This search looks for the biaxial strain in the (0001) plane that brings the volume per atom of BiSbTeSe2 (R3m) to 28.81 Å³ within 0.03 Å³, using UPET with PET-OMat-S+D3(BJ). The settings available for a run are -1.5, -0.75, 0, +0.75 and +1.5 %, and nothing in between.

Our first setting is 0 %, which gives 29.17 Å³.

So far the value is too high, and stretching a crystal usually gives it more volume. That points to -1.5 % as the next setting, and it gives 28.80 Å³.

The result falls within the tolerance, which completes the search.